Search among 10 crystals that contain tin for a band gap of 5.8 eV, within 0.2 eV. Each band gap is calculated separately, with G0W0@PBE in VASP. Structures: relaxed first with PBE, a separate method.

The mean atomic mass of each candidate is already known:

```
candidate,structure,mean atomic mass (u)
ZrSn3O8,I-42m,47.95
Si2GeSnO8,P1,31.29
Zr2HfNi3Sn3,Imm2,99.24
SnC7,P-43m,25.35
RbKSn2O3,R-3m,58.57
CsSnBr3,cubic perovskite,98.27
GeSnO4,P-42_1m,42.56
ZrHf2SnO8,I-42m,57.91
ZrSiSn2O8,C2/m,40.39
Si2SnO6,C2,30.10
```

For crystals that contain tin, a higher mean atomic mass mostly goes with a smaller band gap. We use this to pick the next candidate.

The search begins with GeSnO4, whose band gap is 2.0 eV.

Too low. Next comes a crystal with a lower mean atomic mass, Si2SnO6 (30.10 u). Result: 5.9 eV.

The result is within the tolerance. The search ends with this crystal.